The task: among 8 crystals that contain indium, find one with a volume per atom of 24.343 Å³, within 0.700 Å³. Each candidate is calculated in turn with PBE+D3(BJ) in SIESTA.

Known beforehand is the mean atomic mass of each candidate:

| candidate | mean atomic mass (u) |
|---|---|
| ZnIn2TeSe3 (Cm) | 94.22 |
| AlIn3As3N (P3m1) | 76.28 |
| Al2GaInO6 (R3) | 33.45 |
| AlIn3SbAs3 (P3m1) | 89.75 |
| Ga3InTeSe3 (P3m1) | 86.06 |
| In2SbP (P-4m2) | 95.59 |
| LiInF4 (R-3m) | 32.96 |
| AlGaIn2Sb4 (Pmm2) | 101.67 |

The choice is guided by earlier results. In crystals that contain indium, a higher mean atomic mass mostly comes with a larger volume per atom. We start with In2SbP. The result is 30.387 Å³. That is too high. So a crystal with a lower mean atomic mass comes next: AlIn3As3N, whose mean atomic mass is 76.28 u. It gives 23.913 Å³. The result matches 24.343 Å³ within the tolerance. The search among the crystals stops here.